We want to find the share of Se replaced by S at which Ga3TeSe2 (single layer) has a film height of 5.372 Å, to within 0.005 Å, using PBE calculations in GPAW. Calculations are available only at the following settings: 0, 25, 50, 75 and 100 %.

At 50 %, the first run gives 5.341 Å. This is too low, and from one run alone we cannot tell which way to go. A second run at 0 % gives 5.242 Å. A straight line through the last two runs reaches the target at about 66 %. The nearest available setting is 75 %, which gives 5.357 Å. That moved in the right direction without reaching the target. A run further on, at 100 %, gives 5.369 Å. With that, the target is met within the tolerance, and the search ends.